### Finding the biaxial strain in the (001) plane that gives Ge3SnSe4 (C2/m) the wanted strain normal to the plane

We want to find the biaxial strain in the (001) plane at which Ge3SnSe4 (C2/m) has a strain normal to the plane of -0.7 %, give or take 0.1 %. To find it, we run WC in SIESTA. Runs exist for -1, -0.5, +0.5 and +1 %. Those are the only settings we can pick from.

At -1 %, the first calculation comes out at 0.7 %. The value so far is too high. We know that a crystal that is stretched in a plane usually gets thinner across it, so the next setting should lie on the side that corrects this. That points to -0.5 %, which gives 0.4 %. Using a straight line through the two latest runs, we'd expect the target at about +1.33 %. We run the nearest setting, +1 %, and get -0.7 %. This result is within the tolerance, which ends the search.